Among 14 films with (001) faces that contain tellurium, which one has a work function of 2.941 eV, within 0.070 eV? Calculations with PBE in VASP check one candidate at a time.

Earlier calculations provide the mean nearest-neighbour distance. The table shows it for each candidate.

```
candidate       crystal structure                     film  mean nearest-neighbour distance (Å)
ReTeS(001)                  F-43m                   10.2 Å                                2.475
SnTeS(001)                  F-43m                    5.6 Å                                2.684
LaCe2Te3(001)                   –  10 Å, Ce at the surface                                3.144
PdSbTe(001)                 P2_13                   10.0 Å                                2.685
PdTe2(001)                   Pa-3                   10.0 Å                                2.726
MnTe2(001)                   Pa-3                    9.6 Å                                2.705
Ag2Te(001)                 P2_1/c                    3.9 Å                                2.717
PdPtTe2(001)                 C2/m                   13.6 Å                                2.593
PdTeSe(001)                  C2/m                    5.8 Å                                2.550
Ru2Sb2TeS(001)               P2_1                    6.0 Å                                2.429
LaTe(001)               rock salt                   16.2 Å                                3.186
Ti3Te4(001)                  C2/m                    6.2 Å                                2.643
Te(001)                     Pm-3m                   16.0 Å                                3.133
LaY2Te3(001)                    –   10 Å, Y at the surface                                3.076
```

Among films with (001) faces that contain tellurium, earlier results link mean nearest-neighbour distance and work function. A larger mean nearest-neighbour distance mostly means a smaller work function. We pick candidates on that basis.

Start with LaY2Te3(001). The result is 3.104 eV.

The result is above the target. We pick a crystal with a larger mean nearest-neighbour distance. This is Te(001), at 3.133 Å. It gives 4.622 eV.

This is further from the target, not closer. So the mean nearest-neighbour distance is not the only factor. We go on with the search after Te(001). Since the value is too high, the next candidate should have a larger mean nearest-neighbour distance. For LaTe(001) (3.186 Å), the result is 2.904 eV.

This crystal matches the target. The search ends.